### Tuning the transverse strain of Fe6Co5Ni (Pmmm) through the strain along [010] under uniaxial stress

The aim of this part of the work was to locate the strain along [010] under uniaxial stress for which the transverse strain of Fe6Co5Ni (Pmmm) equals 0.3 % within a tolerance of 0.1 %. The calculations were carried out with MACE-MPA-0 in MACE. Since runs are possible only at -1.6, -0.8, +0.8 and +1.6 %, the answer is restricted to these values.

An initial calculation at +1.6 % yields -0.6 %. It is known that a crystal that is stretched in one direction usually shrinks across it. As the current result was too low, this pointed to +0.8 % as the next setting, and the run there gave -0.3 %. Drawing a straight line through the last two points suggests that the target is reached at roughly -0.80 %. At the nearest available setting, -0.8 %, the calculation yields 0.3 %. This is close enough to the target of 0.3 % to fall within the tolerance, which ended the search.